Goal: find among 11 films that contain bromine one with a surface energy of 0.390 J/m² within 0.010 J/m². Candidates are calculated one after another using MACE-MPA-0 in MACE. Known mean nearest-neighbour distances from earlier calculations, listed by candidate:

| candidate | crystal structure | film | mean nearest-neighbour distance (Å) |
|---|---|---|---|
| Li2AgBr3(010) | C2/m | 6.0 Å | 2.67 |
| CsCaBr3(10-10) | P6_3/mmc | 13.4 Å | 3.08 |
| Ti2BrN(11-20) | P-6m2 | 9.3 Å | 2.20 |
| Cs2SnI4Br2(110) | Imm2 | 13.7 Å | 3.05 |
| Cd2AsBr(11-20) | P3m1 | 4.2 Å | 2.81 |
| CaBr2(001) | rutile | 6.6 Å | 2.81 |
| Sc2BiBrO4(101) | P4/mmm | 10.8 Å | 2.14 |
| PbSbBrO2(100) | I4mm | 5.9 Å | 2.36 |
| RbKIBr(110) | P4/mmm | 3.5 Å | 3.53 |
| Na3BrCl2(11-20) | P-6m2 | 6.0 Å | 2.73 |
| CdBiS2Br(100) | C2/m | 13.2 Å | 2.63 |

Guide for this search: among films that contain bromine, those with a larger mean nearest-neighbour distance mostly have a lower surface energy. This comes from earlier results. Starting candidate: Na3BrCl2(11-20), with 0.289 J/m². The value is too low, so the search moves to a smaller mean nearest-neighbour distance. PbSbBrO2(100) has 2.36 Å, and its result is 0.366 J/m². The two latest results on a straight line point to a mean nearest-neighbour distance near 2.24 Å. Of the remaining crystals, Ti2BrN(11-20) is closest, with 2.20 Å. It gives 0.393 J/m². This crystal fits. The search is complete after three runs.